At what biaxial strain in the (0001) plane does ZrHf3Se4S4 (P3m1) reach a density of 6.272 g/cm³, to within 0.020 g/cm³? To find out, we run PBE+D3(BJ) calculations in VASP at several settings. The settings available for a run are 0, +0.8, +1.6 and +2.4 %, and nothing in between.

To begin, we calculate at 0 %. The result is 6.463 g/cm³.
So far the value is too high, and stretching a crystal usually lowers its density. That points to +0.8 % as the next setting, and it gives 6.382 g/cm³.
Going by a straight line through the two latest results, the target should be at roughly +1.89 %. So we take +1.6 %, the nearest available, and obtain 6.303 g/cm³.
That moved in the right direction, though not far enough. The next run is at +2.4 %, further on, and gives 6.228 g/cm³.
The closest result is 6.303 g/cm³, from +1.6 %, but it is still outside the tolerance. The target 6.272 g/cm³ lies between the results for the neighbouring settings +1.6 % and +2.4 %, and a linear estimate places it at about +1.93 %.